We search among 12 crystals of space group P-3m1 for a crystal with a mean nearest-neighbour distance of 2.3639 Å, within 0.0300 Å. We calculate the mean nearest-neighbour distance for one candidate at a time with PBE in VASP 6.6.1.

The candidates and their known mean atomic mass are as follows.

| candidate | mean atomic mass (u) |
|---|---|
| Cd2PbSe3 | 111.49 |
| AlIn2N3 | 49.77 |
| Ni2PtSi6 | 53.44 |
| Ag3Bi2SbS6 | 87.97 |
| CsCu3S2 | 64.61 |
| Sc5NiN6 | 30.63 |
| W5Te8 | 149.23 |
| In3CuAu2 | 133.66 |
| CuAu2Ge3 | 112.56 |
| Mg2ZnO3 | 27.00 |
| Al8In3Pb | 63.96 |
| CaAl2Si2 | 30.04 |

Among crystals of space group P-3m1, earlier results indicate that the mean atomic mass and the mean nearest-neighbour distance mostly rise together, with a higher mean atomic mass pointing to a larger mean nearest-neighbour distance. This guides the search.

For CuAu2Ge3, the first candidate, the calculation gives 2.6207 Å. To bring the value down, we move to Al8In3Pb, which has a lower mean atomic mass (63.96 u). Its result is 2.9103 Å. With Al8In3Pb, the value moves the wrong way, which shows that factors besides the mean atomic mass matter. We proceed with further candidates. Since the result is too high, the next candidate has a lower mean atomic mass. Mg2ZnO3 (27.00 u) gives 2.1277 Å. From a straight line through the two most recent results, the target corresponds to a mean atomic mass of about 38.16 u. The closest remaining crystal is Sc5NiN6 (30.63 u), with a result of 2.2079 Å. A higher mean atomic mass should raise the result, so we calculate Ni2PtSi6, with 53.44 u, and find 2.3635 Å. With this result inside the tolerance, the search identifies this crystal and concludes after five runs.